Calculations with PET-OMat-S in UPET are used to find, among 8 crystals of space group I-4m2 that contain lead, a crystal with a maximum zone-centre phonon frequency without LO shift of 209.48 cm⁻¹, within 30.00 cm⁻¹. The candidates are treated one at a time.

The following table lists the bulk modulus of the candidates, taken from earlier calculations.

```
candidate,bulk modulus (GPa)
Ge2SnPb2C,49.43
Si2PbC3,162.69
Si6PbC7,185.19
Ge3SnPb2,40.33
Si4PbC5,176.70
GePb3C2,57.68
Ge2Pb3C,47.20
Ge5Sn2Pb3,40.50
```

In selecting candidates, use is made of the observation, based on earlier results for crystals of space group I-4m2 that contain lead, that a higher bulk modulus is mostly associated with a higher maximum zone-centre phonon frequency without LO shift. The calculation for Ge2Pb3C, taken first, gives 386.19 cm⁻¹. Since the result exceeds the target, the next candidate is chosen with a lower bulk modulus. This is Ge3SnPb2, with a bulk modulus of 40.33 GPa, and its calculation yields 198.61 cm⁻¹. As this value is within the tolerance of the target, the search is concluded, and this crystal is the one sought.